**Matching a target ionisation energy within a set of films with (100) faces**

Which of 8 films with (100) faces has an ionisation energy of 5.01 eV, within 0.04 eV? The ionisation energy is calculated with PBE+rVV10L in VASP 6.6.1 for one candidate at a time. The crystal structures were relaxed beforehand with PBEsol. For each candidate, the band gap is already available from earlier calculations. Values are listed below.

| candidate | crystal structure | film | band gap (eV) |
|---|---|---|---|
| Ca2SnO4(100) | Pbam | 8.6 Å | 1.6 |
| Ga3SbAs2(100) | Imm2 | 8.3 Å | 0.8 |
| LiInO2(100) | I4_1/amd | 4.3 Å | 1.9 |
| AlGaInAs3(100) | Imm2 | 8.2 Å | 0.9 |
| KMg3Tl2Bi3(100) | – | 7 Å, Tl at the surface | 0.2 |
| SiGe3Sn2(100) | Imm2 | 8.3 Å, H-capped | 0.4 |
| AlGa2SbAs2(100) | Imm2 | 8.3 Å | 0.7 |
| KMgBi(100) | – | 7 Å, K at the surface | 0.3 |

For films with (100) faces, earlier results indicate that band gaps and ionisation energies mostly rise together. Candidates are chosen accordingly. Starting with Ga3SbAs2(100), the calculation gives 4.80 eV. Below target. AlGaInAs3(100), whose band gap is larger at 0.9 eV, gives 5.00 eV. This crystal matches the target of 5.01 eV. The search ends after two runs.